This search looks for the pressure at which the maximum zone-centre phonon frequency without LO shift of Ge2TeSe (P4/mmm) equals 115 cm⁻¹, with a tolerance of 1 cm⁻¹. The calculations are done with PBEsol in GPAW. The accessible settings are limited to 0, 0.5, 1, 1.5 and 2 GPa.

At 2 GPa, the starting point, the result is 119 cm⁻¹.
A value too high at the extreme setting leaves settings on one side only. Of these, 1.5 GPa comes next. Its result is 115 cm⁻¹.
With the target at 115 cm⁻¹, the result falls within the tolerance. The search therefore stops.